We have 11 films that contain aluminium and want one with an electron affinity of 3.300 eV, give or take 0.050 eV. The electron affinity is obtained from r2SCAN+rVV10 calculations in the unnamed plane-wave code, for one candidate after another. The following table collects the band gap of the candidates, as found in earlier calculations.

| candidate | crystal structure | film | band gap (eV) |
|---|---|---|---|
| Mg2AlAgS4(100) | I-42m | 11.3 Å | 1.99 |
| AlInO3(10-10) | P6_3/mmc | 11.3 Å | 1.89 |
| AlAs(10-10) | – | 14 Å, As at the surface | 1.81 |
| Al5As3P2(11-20) | R3m | 8.0 Å | 1.56 |
| ScAl2InO6(010) | P2_1/c | 7.7 Å | 2.20 |
| AlP(10-10) | wurtzite | 16.7 Å | 2.11 |
| Al4As3P(10-10) | – | 14 Å, P at the surface | 1.93 |
| SrAlGaSe4(101) | P4/nbm | 4.8 Å | 2.76 |
| AlWO4(110) | C2/m | 14.5 Å | 1.08 |
| Al4GaP5(100) | Imm2 | 7.8 Å | 1.72 |
| AlGaIn3P5(010) | Cm | 6.0 Å | 0.88 |

For films that contain aluminium, previous results suggest that the electron affinity is mostly smaller where the band gap is larger. The choice is guided by this.

For the first candidate, Al5As3P2(11-20), the calculation gives 4.227 eV. The value exceeds the target, so we turn to a crystal with a larger band gap. For SrAlGaSe4(101), at 2.76 eV, the result is 3.042 eV. The value is below the target, so we turn to a crystal with a smaller band gap. For ScAl2InO6(010), at 2.20 eV, the result is 3.849 eV. The search ends without a match. On the results so far and the rule guiding the search, the crystal sought should have a band gap between 2.20 eV and 2.76 eV, yet none of the untried candidates falls in that range. The closest result was that of SrAlGaSe4(101), at 3.042 eV.